Here's the question. At what pressure does the change in volume per atom of CoNi2RuSi8 (R-3m) reach -5.2 %, within 0.2 %? We answer it with PET-MAD-S 1.6 calculations in UPET. The choices are 3, 6, 9 and 12 GPa. Those are the only settings we can run.

First run: 3 GPa. Result: -1.8 %. Too high at the extreme setting. So we can drop that end and look only the other way. 6 GPa is next. The result is -3.5 %. Draw a straight line through the last two runs. It hits the target at about 9.0 GPa. The nearest setting we can use is 9 GPa. There we get -5.2 %. That is close enough to -5.2 %. The search is done after three runs.

Let's put all the runs in one table, first to last.

```
pressure (GPa)	change in volume (%)
3	-1.8
6	-3.5
9	-5.2
```